**The ionisation energy across films with (010) faces: finding a match to a target**

Among 8 films with (010) faces, we look for one with an ionisation energy of 4.91 eV, within 0.03 eV. Each candidate is calculated in turn, using PBE+D3(BJ) in SIESTA 5.4.2. We take the structures as relaxed with PBEsol, a separate method from the one behind the tabulated values.

The band gap of each candidate is known from earlier calculations and is listed below.

| candidate | crystal structure | film | band gap (eV) |
|---|---|---|---|
| Al4AsP3(010) | Cm | 3.9 Å | 2.2 |
| Si3GeO8(010) | Immm | 9.0 Å | 2.9 |
| Si2GeN4(010) | P2_1/m | 7.4 Å | 1.0 |
| ZnCdHg4Se6(010) | Cm | 12.8 Å | 0.8 |
| SiGeSnN4(010) | P2_1/m | 7.8 Å | 0.3 |
| LiAuTe4(010) | P2/c | 8.8 Å | 0.6 |
| GaIn4AsP4(010) | Cm | 4.1 Å | 1.8 |
| AlGa2As3(010) | Cm | 18.1 Å | 1.0 |

In earlier results for films with (010) faces, candidates with a larger band gap have mostly had a higher ionisation energy, which points the search in a useful direction.

The search begins with GaIn4AsP4(010), which gives 5.22 eV. The value exceeds the target, so we turn to a crystal with a smaller band gap. For AlGa2As3(010), at 1.0 eV, the result is 4.91 eV. Since the result lies within the tolerance, this is the crystal sought and no further candidates need checking.